The aim is to find the strain along [001] under uniaxial stress at which the density of Ba2TiSnO6 (Amm2) comes to 6.46 g/cm³, within 0.01 g/cm³. Calculations with r2SCAN in VASP 6.6.1 are used for this. Calculations are possible at -2, -1, 0, +1 and +2 % and at no other settings.

At 0 %, the first calculation yields 6.54 g/cm³.

The value obtained is too high. Physically, stretching a crystal usually lowers its density. The search accordingly proceeds to +2 %, with a result of 6.46 g/cm³.

This is within the tolerance, and the search ends here.